Which of the crystals that contain nitrogen has the wanted shear modulus

Here is how I searched 10 crystals that contain nitrogen for a shear modulus of 118.2 GPa, within 4.0 GPa. The runs used PBEsol in the unnamed code, one candidate at a time.

Earlier calculations give the formation energy for each candidate:

```
candidate   structure  formation energy (eV/atom)
CaMg5N4            C2                     -0.7658
TiTa2N         P4/nmm                     -0.8729
Nb5CN4           I4/m                     -1.0855
HfNbN2           Pmm2                     -1.3889
Hf2AlN           R-3m                     -1.1032
YScIn2N4         R-3m                     -0.8623
Cr2N            P-31m                     -0.5365
Si3N4          P6_3/m                     -1.2195
ZrCdN2           P3m1                     -0.8173
Ta2Zn3CdN6         C2                     -0.3985
```

Earlier results help here. For crystals that contain nitrogen, those with a higher formation energy mostly show a lower shear modulus. So the formation energy guides the search.

1. The first run was for TiTa2N. It gave a shear modulus of 72.7 GPa.
2. The value was too low, so the next candidate needed a lower formation energy. Si3N4 has -1.2195 eV/atom. Its result was 117.9 GPa.

That matches 118.2 GPa within the tolerance. This is the one. It took two runs.